LDA calculations in CP2K, one candidate at a time, seek a minimum direct gap of 1.2 eV (within 0.1 eV) among 8 crystals of space group Cc. Geometries come from a prior relaxation with r2SCAN. The candidates, with their known mean atomic mass:

```json
[
  {"candidate": "Ge2SiN4", "mean atomic mass (u)": 32.8},
  {"candidate": "Al3GaSb4", "mean atomic mass (u)": 79.7},
  {"candidate": "GaAl3As4", "mean atomic mass (u)": 56.3},
  {"candidate": "Al3GaP4", "mean atomic mass (u)": 34.3},
  {"candidate": "GaAl3N4", "mean atomic mass (u)": 25.8},
  {"candidate": "AlB2N3", "mean atomic mass (u)": 15.1},
  {"candidate": "AgHgAsS3", "mean atomic mass (u)": 79.9},
  {"candidate": "Si3GeC2", "mean atomic mass (u)": 30.2}
]
```

The choice is guided by earlier results for crystals of space group Cc: where the mean atomic mass is higher, the minimum direct gap is mostly smaller. Starting with Ge2SiN4 gives 2.8 eV. Too high. Next is Al3GaSb4, whose mean atomic mass is higher at 79.7 u, giving 0.7 eV. This is too low, so a crystal with a lower mean atomic mass comes next: GaAl3As4, with 56.3 u. It gives 1.2 eV. The value falls inside the tolerance, so the search stops with this crystal.